### Adjusting pressure to reach a set lattice parameter a for InPd (CsCl type)

Search over the pressure for InPd (CsCl type), target lattice parameter a 3.2286 Å, tolerance 0.0040 Å. Method PET-MAD-S 1.6, program UPET 0.3.1. Available settings for the runs: 0, 2.5, 5, 7.5 and 10 GPa. No other values can be run.

Run 1, at 0 GPa, gives 3.2744 Å.

Current value: too high. Since pressure usually shortens the lattice parameters, the next setting is 5 GPa. Result: 3.2303 Å. That meets the target 3.2286 Å within tolerance. Search stopped after two runs.